## Crystals of space group Pmmm screened for a target mean nearest-neighbour distance

Calculations with PBEsol in VASP are used to identify which of 14 crystals of space group Pmmm has a mean nearest-neighbour distance of 2.1362 Å, to within 0.0300 Å. They are done one candidate at a time. The mean atomic mass is already known for each candidate and is listed below.

```
candidate    mean atomic mass (u)
Zr2SiGeTe8                 108.66
NiS3                        38.72
HfTi3C2N2                   46.77
Lu2CoPtC2                  104.66
Na3InS2                     41.32
TaCoRuMo                   109.23
Sn2BrNF4                    50.92
NiPd2Pt2Ge                 122.39
HfSi2GeO8                   36.27
Ni3Pd                       70.62
CdCu3                       75.76
SrCaHfMnO6                  45.71
Mg2Cd2Te3Se                 91.90
Zr5CrN6                     49.35
```

Earlier results for crystals of space group Pmmm show that those with a higher mean atomic mass mostly have a larger mean nearest-neighbour distance. This guides the choice of the next candidate.

Starting with HfSi2GeO8, the mean nearest-neighbour distance is found to be 1.8368 Å. Since the value lies below the target, CdCu3 follows, with its higher mean atomic mass of 75.76 u. It yields 2.5346 Å. A straight line through the last two results puts the target at a mean atomic mass of about 53.21 u. Of the remaining candidates, Sn2BrNF4 comes nearest (50.92 u), and it gives 2.1457 Å. With this value the target of 2.1362 Å is met within the tolerance, and this crystal is taken as the one sought.